**Finding the pressure at which ScS (rock salt) reaches a target lattice parameter a**

We want a lattice parameter a of 5.104 Å for ScS (rock salt), within 0.005 Å. The setting to change is the pressure. All runs are PET-OMAD-S calculations in UPET. The available settings are 0, 2.5, 5 and 7.5 GPa. Runs at any other setting are not possible.

The first setting is 0 GPa. It gives 5.145 Å. With the value too high, and knowing that pressure usually shortens the lattice parameters, we choose 2.5 GPa. This run gives 5.106 Å. This meets the target. At 2.5 GPa, the value is 5.106 Å. The search took two runs.